The question is which of 12 crystals that contain tin has a Debye temperature of 300.9 K, within 10.0 K. To answer it, the Debye temperature is calculated with PET-OMat-S in UPET 0.3.1, one candidate after the other.

The known values of the mean atomic mass for all candidates are as follows.

| candidate | structure | mean atomic mass (u) |
|---|---|---|
| Ba2TiSnO6 | Fm-3m | 53.72 |
| MnSnS2 | C2/m | 59.44 |
| Si5Sn3 | Cmm2 | 62.07 |
| SnSe2 | I-42d | 92.22 |
| SiGe2Sn | P-4m2 | 73.01 |
| HfW2SnN4O4 | Cm | 65.41 |
| Ge4Sn3Se7 | C2/m | 85.67 |
| SiGe3Sn3C | R3m | 76.76 |
| PtSn3Se8 | R-3m | 98.58 |
| Sr4Ca4GeSn3 | Pm | 78.30 |
| Si5Sn | C2/m | 43.19 |
| InAgAu4Sn6 | P3m1 | 143.57 |

Earlier results indicate that, for crystals that contain tin, the Debye temperature is mostly lower where the mean atomic mass is higher. The choice of candidates follows this pattern. First in line is Si5Sn3, with a calculated value of 335.4 K. This is too high, so a crystal with a higher mean atomic mass is tried next: SiGe2Sn, whose mean atomic mass is 73.01 u. It gives 304.6 K. With this result, the search has found its crystal after two runs.